Among 12 crystals that contain molybdenum, I looked for a mean nearest-neighbour distance of 2.558 Å to within 0.030 Å, calculating one candidate at a time with MACE-MPA-0 in MACE 0.3.16. I started from the known mean atomic mass of each candidate:

\begin{tabular}{lr}
\hline
candidate & mean atomic mass (u) \\
\hline
W2MoS6O3 (Cmmm) & 58.7 \\
CoMo (Pmma) & 77.4 \\
TiTaMo2 (Cmm2) & 105.2 \\
V2Mo2Si5Ge3 (Amm2) & 54.3 \\
ZrHfMo2O8 (C222) & 49.1 \\
W2MoO9 (Cmmm) & 50.6 \\
TiCr3Mo4N8 (P3m1) & 43.7 \\
Ti2Mo2CN (Pm) & 52.3 \\
TaW2MoSi6Ge2 (I4mm) & 79.9 \\
Ba2TiMoO6 (Fm-3m) & 51.4 \\
TiMo3N4 (P2/m) & 49.0 \\
RuMo (WC type) & 98.5 \\
\hline
\end{tabular}

Earlier results offer a useful hint for crystals that contain molybdenum. Those with a higher mean atomic mass mostly also have a larger mean nearest-neighbour distance, so I chose with that in mind.

I began with Ba2TiMoO6 and got 2.191 Å. That is too low, so next comes a crystal with a higher mean atomic mass: CoMo, with 77.4 u. It gives 2.568 Å. That meets the target of 2.558 Å, so this crystal is the one.